**Finding the biaxial strain in the (001) plane that gives AlP (zinc blende) the wanted isotopically pure lattice thermal conductivity at 300 K**

Question: at which biaxial strain in the (001) plane does AlP (zinc blende) reach an isotopically pure lattice thermal conductivity at 300 K of 86.4 W/(m K), to within 0.2 W/(m K)? The answer comes from PBEsol calculations run in VASP. We only have calculations at -1, 0, +1 and +2 %, so those are the settings to choose from.

Starting at 0 %, we get 85.2 W/(m K). Too low so far. To see which way the value moves, we add a run at +1 %, which gives 84.3 W/(m K). A linear estimate from the last two runs points to about -1.3 %. We use -1 %, the closest setting available, and get 86.3 W/(m K). That result is within the tolerance, which ends the search.